Strain along [010] under uniaxial stress and the volume per atom of W3MoSe8 (Pmm2)

We seek the strain along [010] under uniaxial stress at which W3MoSe8 (Pmm2) has a volume per atom of 19.592 Å³, within 0.040 Å³. The answer comes from GFN1-xTB calculations in tblite. The calculations can be done at 0, +1.2, +2.4 and +3.6 % only.

We start at 0 %. The result is 19.045 Å³.

A value that is too low calls for a change of setting. Since stretching a crystal usually gives it more volume, the change went toward +2.4 %. This gave 19.464 Å³.

The last two runs define a straight line. It meets the target near +3.1 %. The nearest setting we can use is +3.6 %, which gives 19.678 Å³.

Between the neighbouring settings +2.4 % and +3.6 %, the result passes the target of 19.592 Å³. Neither result is within the tolerance. The closest value is 19.678 Å³, from +3.6 %. A straight line between the two points meets the target at about +3.1 %.